Co6Pd (P-3m1): in-plane stress against biaxial strain in the (0001) plane

For Co6Pd (P-3m1), the in-plane stress should be 2.935 GPa, within 0.600 GPa. Which biaxial strain in the (0001) plane gives this? MEAM calculations in LAMMPS 22 Jul 2025 are used to find out. We can run the calculation at -1.5, -0.75, +0.75 and +1.5 % only.

At -0.75 %, the first run gives -2.947 GPa.

So far the value is too low. Since more stretching needs more tensile stress, we move to +1.5 %. The result is 5.088 GPa.

From the last two runs, a straight line puts the target at about +0.90 %. The nearest setting is +0.75 %. There we get 2.675 GPa.

This is within the tolerance. The search ends.